We want to find the strain along [001] under uniaxial stress at which ScInN2 (P4/mmm) has a maximum zone-centre phonon frequency without LO shift of 541 cm⁻¹, to within 2 cm⁻¹. The calculations are done with LDA in Quantum ESPRESSO. Keep in mind that calculations are possible at -1, -0.5, 0, +0.5 and +1 % and at no other settings.

Run 1 is made at 0 %. Result: 520 cm⁻¹.

The result lies below the target. Since one run gives no direction, we probe at -1 % and get 540 cm⁻¹.

The result is within the tolerance, which completes the search. In total we made two runs.